Question: which of 10 films that contain lithium has an ionisation energy of 6.94 eV, within 0.09 eV? We calculate the ionisation energy one candidate at a time, using PBEsol in VASP 6.6.1.

The table below shows the band gap for each candidate. These values come from earlier calculations.

| candidate | crystal structure | film | band gap (eV) |
|---|---|---|---|
| Sr2LiReO6(100) | I4/m | 11.0 Å | 0.7 |
| CsLi2Cl3(110) | Cmcm | 7.3 Å | 5.4 |
| LiAgTe(110) | half-Heusler | 6.9 Å | 0.7 |
| LiScTe4(001) | P2_1/c | 10.4 Å | 0.5 |
| LiNbO3(0001) | R-3 | 14.2 Å | 4.0 |
| LiInSi2O6(001) | C2/c | 10.1 Å | 1.6 |
| LiCuCl2(110) | – | 7 Å, Cu at the surface | 1.5 |
| LiYS2(11-20) | R-3m | 5.8 Å | 1.2 |
| Li2CO3(001) | C2/c | 11.2 Å | 5.1 |
| Li2S(110) | antifluorite | 10.1 Å | 3.4 |

In earlier results for films that contain lithium, candidates whose band gap is larger mostly have an ionisation energy that is higher. We rely on this when choosing. Candidate 1 is LiYS2(11-20). It gives 4.45 eV. This is too low. So we pick a crystal with a larger band gap: CsLi2Cl3(110), at 5.4 eV. It gives 6.93 eV. This crystal matches the target within the tolerance. The search is done.